Which of 14 crystals of the CdI2 type has a mean nearest-neighbour distance of 2.814 Å within 0.020 Å? To answer this, candidates were calculated one after another using PBEsol as implemented in VASP. The table below lists the candidates together with their mean atomic mass, which is known in advance.

```
candidate  mean atomic mass (u)
Ni2Pd                        75
Ta2Nb                       152
Co2Rh                        74
BaGe2                        94
EuGe2                        99
Nb2N                         67
CoNi2                        59
Hf2C                        123
Ga2Cu                        68
CoTe2                       105
Sn2O                         84
Zr2C                         65
Ni2Pt                       104
Rh2Ru                       102
```

Among crystals of the CdI2 type, a higher mean atomic mass has in earlier results mostly gone with a larger mean nearest-neighbour distance. The selection of candidates was guided accordingly.

For CoNi2, taken first, the result is 2.439 Å.

Since the result is too low, a candidate with a higher mean atomic mass was selected, namely CoTe2 (105 u), which gives 2.519 Å.

The result is under the target, so we moved to Ta2Nb, a crystal with a higher mean atomic mass (152 u). Its value is 2.822 Å.

This crystal is therefore the one sought, and the search ends here.